This memo reports a search among 13 crystals of space group I4/mmm that contain iron for one with a formation energy of -0.2377 eV/atom, to within 0.0300 eV/atom. Candidates are calculated one after another with PBEsol using the unnamed plane-wave code.

The table below lists the volume per atom of each candidate, taken from earlier calculations.

```
candidate   volume per atom (Å³)
CaFe2As2                   15.74
Fe2NiPt5                   13.83
SrFe2As2                   17.32
Al3Fe4                     12.15
LaFe2As2                   16.67
MnFeNi2Pt4                 13.28
Fe3Ni4Pt                   11.43
In2FeF4                    16.35
Fe2Ni                      10.85
FeNi3                      10.59
BaFe2As2                   18.80
Fe2CoPt5                   13.82
Fe12PdPt3                  12.35
```

Guided by earlier results for crystals of space group I4/mmm that contain iron, where a larger volume per atom mostly came with a lower formation energy, the search picks candidates accordingly.

Run 1: Fe2Ni, with 0.0004 eV/atom. With the result too high, the search moves to Al3Fe4, whose volume per atom is 12.15 Å³, a larger value. It yields -0.2186 eV/atom. Target of -0.2377 eV/atom met. This crystal is the one the search was after.